# Finding a crystal with a target density of states near the Fermi level among crystals of space group P-6m2

The task is to find which of 12 crystals of space group P-6m2 reaches a density of states near the Fermi level of 0.466 states/eV per atom ±0.020 states/eV per atom. Candidates are run one by one with PBE+D3(BJ) in CP2K 2026.2. Relaxation was done separately, with PBEsol. Known mean atomic mass of each candidate:

| candidate | mean atomic mass (u) |
|---|---|
| AlInAs2 | 72.91 |
| Mg4CuAs3 | 48.19 |
| LiMg7 | 22.13 |
| Na4SrCS | 31.95 |
| BiSbSe4 | 107.77 |
| BiSbS4 | 76.50 |
| CuSn4As3 | 95.39 |
| Cd4CuAs3 | 92.24 |
| InAlSb2 | 96.33 |
| Ag3Sb | 111.34 |
| BiSbTe4 | 140.19 |
| SrAg4CS | 80.45 |

Earlier results for crystals of space group P-6m2 show that a higher mean atomic mass mostly goes with a higher density of states near the Fermi level, which guides the choice here.

I started with Mg4CuAs3. Its density of states near the Fermi level comes out as 0.159 states/eV per atom.

As the value fell short of the target, BiSbSe4, whose mean atomic mass is higher at 107.77 u, was calculated next and gave 0.607 states/eV per atom.

By a linear estimate the target needs a mean atomic mass of about 89.02 u. I ran Cd4CuAs3 (92.24 u), the nearest remaining, and got 0.316 states/eV per atom.

A straight line through the last two results puts the target at a mean atomic mass of about 100.25 u. Closest among those left is InAlSb2 (96.33 u), which gives 0.652 states/eV per atom.

Since the value is too high, the next candidate is CuSn4As3, whose mean atomic mass is lower (95.39 u). Result: 0.465 states/eV per atom.

That is the one, so no further candidates need to be checked.